# What biaxial strain in the (001) plane gives Sr3HfTi2O9 (P4/mmm) the mean nearest-neighbour distance we are after

You wanted to know what biaxial strain in the (001) plane brings the mean nearest-neighbour distance of Sr3HfTi2O9 (P4/mmm) to 2.152 Å, give or take 0.001 Å. I ran PBE calculations in VASP to find out. I should mention that I'm limited to 0, +0.75, +1.5 and +2.25 %, and runs at any other setting aren't possible.

To begin with I did a run at 0 % and got 2.143 Å.
Because stretching a crystal usually moves its atoms apart, a value that is too low tells you which side of the range to search. I therefore went to +0.75 % and got 2.148 Å.
Drawing a straight line through the last two results gives about +1.35 % for the target. The closest setting I could use was +1.5 %, and there the result was 2.154 Å.
So the search ends without a match. The target, 2.152 Å, falls between the results for the neighbouring settings +0.75 % and +1.5 %, and neither is within the tolerance. The closest result is 2.154 Å, for +1.5 %. On a straight line between the two, the target would be met at about +1.25 %.